## Choosing share of Os replaced by Ru to set the mean nearest-neighbour distance of OsSi (CsCl type)

Using PBEsol in VASP 6.6.1, I look for the share of Os replaced by Ru at which OsSi (CsCl type) reaches a mean nearest-neighbour distance of 2.5201 Å, within 0.0010 Å. Runs are available at 0, 25, 50, 75 and 100 % and at no other settings.

At 50 %, the result is 2.5335 Å.

The value is above the target. To find the direction, I run a second point at 0 %, which gives 2.5448 Å.

Wrong direction. I switch to 75 % on the other side and get 2.5273 Å.

That moved toward the target without reaching it. The next run is further on, at 100 %, and gives 2.5206 Å.

This meets the target within the tolerance, which ends the search after four runs.